## Finding a target transverse speed of sound among crystals of space group Cmcm

Using MACE-MPA-0 in MACE, the transverse speed of sound was calculated for one candidate at a time, to find which of 12 crystals of space group Cmcm reaches 2.03 km/s, within 0.08 km/s.

Previous calculations already provide the volume per atom for all candidates. They are collected in the table.

| candidate | volume per atom (Å³) |
|---|---|
| YTlGe | 24.8 |
| LaSn4 | 28.1 |
| Pt3Si2 | 15.3 |
| BaCaTi2O6 | 12.4 |
| MgTeO4 | 13.8 |
| BaZr2PbO6 | 15.1 |
| Hf2ZnO5 | 13.8 |
| Ba2SrO3 | 20.3 |
| Al3Sb2As | 21.7 |
| CdIrO3 | 11.7 |
| HfSi2 | 16.1 |
| MgZr2O5 | 14.1 |

Earlier results for crystals of space group Cmcm show that those with a larger volume per atom mostly have a lower transverse speed of sound. This guides the choice of the next candidate.

First in line is Hf2ZnO5. Its transverse speed of sound is 2.62 km/s. Above the target, so the search turns to a larger volume per atom. For HfSi2, with a volume per atom of 16.1 Å³, the result is 3.73 km/s. Contrary to the rule of thumb, HfSi2 took the value further from the target. The volume per atom is evidently not the only factor, so the search carries on. Since the value is too high, the next candidate should have a larger volume per atom. That is YTlGe, at 24.8 Å³, and it yields 1.47 km/s. A straight line through the last two results puts the target at a volume per atom of about 22.6 Å³. Of the crystals left, Al3Sb2As comes nearest (21.7 Å³), and it gives 1.98 km/s. This crystal meets the target of 2.03 km/s and is the one we wanted. The search took four runs.